For Ga2In4As3P3 (Cm), I searched for the strain along [001] under uniaxial stress that gives a uniaxial stress of -0.635 GPa within 0.100 GPa, using PBEsol in VASP 6.6.1. The setting can only take the values -2, -1, +1 and +2 %.

I began at +1 % and got 0.633 GPa.

The last value is too high, and more stretching needs more tensile stress. The next setting is therefore -1 %, with a result of -0.605 GPa.

That is within the tolerance of the target, so the search stops here after two runs.